This section determines, by r2SCAN calculations in VASP, the biaxial strain in the (11-20) plane for which the in-plane stress of MgSiO3 (R-3) is -7.22 GPa, within 1.00 GPa. Results may be obtained at -3, -1.5, +1.5 and +3 %, but not at intermediate or other settings.

At +1.5 %, the first run yields 6.20 GPa.

At this stage the result was too high. It is known that more stretching needs more tensile stress. Accordingly, the search moved to -3 %, where the calculated value was -15.02 GPa.

A linear estimate from the last two runs places the target near -1.3 %. The closest available setting is -1.5 %, which gives -7.06 GPa.

The result -7.06 GPa at -1.5 % meets the target, and the search ends after three runs.